# Which of the crystals that contain gallium has the wanted minimum direct gap

Among 13 crystals that contain gallium, I looked for one with a minimum direct gap of 2.329 eV to within 0.100 eV, running LAK in VASP 6.6.1 on one candidate after the other.

The volume per atom of each candidate is already known from earlier calculations:

```
candidate     structure  volume per atom (Å³)
GaN           NiAs type                 9.796
GaAgSeS      I2_12_12_1                24.381
ScAl2Ga3N6         P31m                11.753
Ga4SbP3          P6_3mc                23.141
Ga2AsP              R3m                22.443
ScGaN2             P3m1                13.340
Al3Ga2As2P3         R3m                21.953
YGaN2             P-4m2                15.064
GaInP2             P3m1                23.832
Al2GaInSe6           R3                22.698
Ba2TaGaO6         Fm-3m                13.495
AlGaInN3           P3m1                12.769
AlGaIn4N6            P3                14.342
```

In earlier results for crystals that contain gallium, the volume per atom and the minimum direct gap mostly move in opposite directions. A larger volume per atom therefore points to a smaller minimum direct gap, and that guides the choice.

The search begins with Al2GaInSe6, which gives 0.949 eV.

That is too low, so the next pick has a smaller volume per atom: YGaN2, with 15.064 Å³. It gives 2.304 eV.

That matches the target within the tolerance, so the search stops with this crystal.